Minimum optical phonon frequency among crystals of space group R3

The question addressed here is which of 9 crystals of space group R3 has a minimum optical phonon frequency of 148 cm⁻¹, within 4 cm⁻¹. The minimum optical phonon frequency is calculated for one candidate at a time with r2SCAN in VASP. For each candidate the volume per atom is known from prior calculations, as set out below.

```
candidate   volume per atom (Å³)
Co3IrSi4                    11.3
Si7Sn                       19.7
Co3PdSi4                    11.4
Si7Ge                       18.4
Co3IrSi3Ge                  11.7
TiPbBi2O6                   14.9
Ag3SBr                      22.4
Ag3SCl                      21.6
Ag3SI                       23.6
```

The choice of candidates rests on earlier findings for crystals of space group R3, according to which their volumes per atom and minimum optical phonon frequencies mostly vary in opposite directions.

Starting with Ag3SBr, the calculated minimum optical phonon frequency amounts to 42 cm⁻¹. The value lies below the target. The next candidate is therefore Co3IrSi4, with a smaller volume per atom of 11.3 Å³, and its calculation yields 148 cm⁻¹. The result matches the target of 148 cm⁻¹, so this crystal is the one sought, found after two runs.